Goal: among 11 crystals of three elements, one with a Debye temperature of 386.19 K, within 20.00 K. Candidates run one by one with PBEsol in the unnamed code.

Each candidate with its known mean atomic mass:

| candidate | mean atomic mass (u) |
|---|---|
| AlGa5N6 (R3) | 38.3 |
| LiTiO2 (R-3m) | 21.7 |
| RbInS2 (I4/mcm) | 66.1 |
| Be4SO3 (P-43m) | 14.5 |
| SrHfO3 (cubic perovskite) | 62.8 |
| Zr4C3O (Cmmm) | 52.1 |
| VWC (Pmn2_1) | 82.3 |
| Al2Ni3Pt3 (Fmmm) | 101.9 |
| VSnO4 (Cmmm) | 38.9 |
| Ta2AlC (R3m) | 100.2 |
| CdPb3Te4 (Pm-3m) | 155.6 |

The choice is guided by earlier results for crystals of three elements: where the mean atomic mass is higher, the Debye temperature is mostly lower.

Beginning with SrHfO3, the result is 507.84 K. This is too high, so a crystal with a higher mean atomic mass is taken next: VWC, whose mean atomic mass is 82.3 u. It gives 549.96 K. VWC moved away from the target, against the rule of thumb, so mean atomic mass is not all that counts. The search continues. To bring the result down, Al2Ni3Pt3 was tried, having a higher mean atomic mass of 101.9 u. It gives 391.77 K. This is the crystal sought, found after three runs.